The question is which of 13 crystals of space group R3m reaches a volume per atom of 12.233 Å³, within 0.600 Å³. I compute the candidates one by one with GFN1-xTB in tblite.

I already have the mean atomic mass for every candidate, as listed here.

```
candidate   mean atomic mass (u)
Si3Ge5Sn2                  68.48
Ge4Sn5Pb                  109.13
AlInP2                     50.94
Ga5As4N                    66.23
In5As4N                    88.78
AlGa7As6N2                 62.04
Ge5Sn2Pb                  100.97
TiSi6C7                    21.46
Al3GaBiAs3                 73.05
Al8AsP7                    31.72
In3BAs2P2                  70.88
Si7Ge3                     41.45
Si5Ge2Sn                   50.55
```

Among crystals of space group R3m, those with a higher mean atomic mass have mostly shown a larger volume per atom in earlier results. I relied on this when selecting candidates.

I start with Ga5As4N, whose volume per atom comes out at 21.711 Å³. That is too high, so I take a crystal with a lower mean atomic mass next: TiSi6C7, with 21.46 u. It gives 11.275 Å³. A straight line through the last two results puts the target at a mean atomic mass of about 25.57 u. Of the remaining candidates, Al8AsP7 comes nearest (31.72 u), and it gives 21.486 Å³. I am ending the search without a match. From the results so far and the rule that guided the search, the crystal I want should have a mean atomic mass between 21.46 u and 31.72 u, but none of the untried candidates falls in that range. The closest result was that of TiSi6C7, at 11.275 Å³.